Tuning the density of LaRu4P12 (Im-3) through the biaxial strain in the (111) plane

The aim of this part of the work was to locate the biaxial strain in the (111) plane for which the density of LaRu4P12 (Im-3) equals 6.06 g/cm³ within a tolerance of 0.01 g/cm³. The calculations were carried out with PET-OMAD-S in UPET 0.3.1. Since runs are possible only at -2.4, -1.6, -0.8 and 0 %, the answer is restricted to these values.

At 0 %, the initial run gives 5.86 g/cm³. It is known that stretching a crystal usually lowers its density. As the current result was too low, this pointed to −1.6 % as the next setting, and the run there gave 5.99 g/cm³. From a linear estimate through the previous two runs, the target should lie at about −2.46 %. The closest setting that can be used is −2.4 %, and it gives 6.06 g/cm³. This value lies within the tolerance, so the search was complete after three runs.